## Finding the strain along the line at right angles to a shortest lattice vector under uniaxial stress that gives Sc2Te2Se (single layer) the wanted mean nearest-neighbour distance

The question here is what strain along the line at right angles to a shortest lattice vector under uniaxial stress brings the mean nearest-neighbour distance of Sc2Te2Se (single layer) to 2.781 Å, to within 0.001 Å. Calculations with MACE-MPA-0 in MACE answer it. The settings we could run are -2.4, -1.2, 0, +1.2 and +2.4 %. Nothing in between was computed.

Starting point 0 %, result 2.802 Å. Stretching a crystal usually moves its atoms apart. Given that the value is too high, -2.4 % is the sensible next setting, and it gives 2.781 Å. This one is inside the tolerance, and the search ends with two runs.